For ScIn3O6 (R3), we look for the biaxial strain in the (0001) plane at which the volume per atom equals 12.9 Å³ within a tolerance of 0.1 Å³. The answer is found by running PBEsol calculations in VASP at several settings. The settings available for runs are -1.5, 0, +1.5 and +3 %, and each run uses exactly one of them.

A first calculation at 0 % returns 12.5 Å³. The value so far was too low, and since stretching a crystal usually gives it more volume, the search moved to +3 %, which gave 12.9 Å³. This meets the target of 12.9 Å³ within the tolerance, and the search stopped after two runs in total.